Calculations with r2SCAN in GPAW 26.7.0 are made for one candidate at a time, to find which of 12 gold-doped crystals has a substitution energy of 1.342 eV within 0.100 eV.

Values of the distance to the site's neighbours, obtained in earlier calculations, are given for each candidate in the following table.

```
candidate,crystal structure,defect,mean distance to neighbours (Å)
HfZn2,cubic Laves,"Au-doped, cell of 24 atoms",2.632
Y2NiPdBi2,R3m,"Au-doped, cell of 24 atoms",2.942
CaMg3H8,Immm,"Au-doped, cell of 24 atoms",1.919
MgZnGeO4,Imma,"Au-doped, cell of 28 atoms",2.277
SrZn2P2,P-3m1,"Au-doped, cell of 30 atoms",2.580
Al3Cu2,P-3m1,"Au-doped, cell of 30 atoms",2.705
Pd2Si,antifluorite,"Au-doped, cell of 24 atoms",2.527
CdGeP2,I-42d,"Au-doped, cell of 32 atoms",2.455
Li2AgSn,F-43m,"Au-doped, cell of 32 atoms",2.816
AlPtMo6,Pm-3,"Au-doped, cell of 32 atoms",2.812
Ga5Pd,I4/mcm,"Au-doped, cell of 24 atoms",2.726
Al5Cu,P-3m1,"Au-doped, cell of 24 atoms",2.748
```

The choice is guided by earlier results for gold-doped crystals, in which those with a larger distance to the site's neighbours mostly have a lower substitution energy.

A substitution energy of 3.009 eV is obtained for the first candidate, Au-doped CaMg3H8. As the value is too high, Au-doped MgZnGeO4 is calculated next, its distance to the site's neighbours being larger at 2.277 Å. The result is 5.426 eV. Contrary to the rule of thumb, Au-doped MgZnGeO4 gives a value further from the target, which shows that the distance to the site's neighbours is not the only factor. The search goes on. As the value is too high, Au-doped Y2NiPdBi2 is calculated next, its distance to the site's neighbours being larger at 2.942 Å. The result is 0.047 eV. From a linear estimate through the last two results, the target corresponds to a distance to the site's neighbours of about 2.782 Å. The closest remaining candidate is Au-doped AlPtMo6, with 2.812 Å, which yields 1.257 eV. The target is met by this crystal, so no further candidates are examined.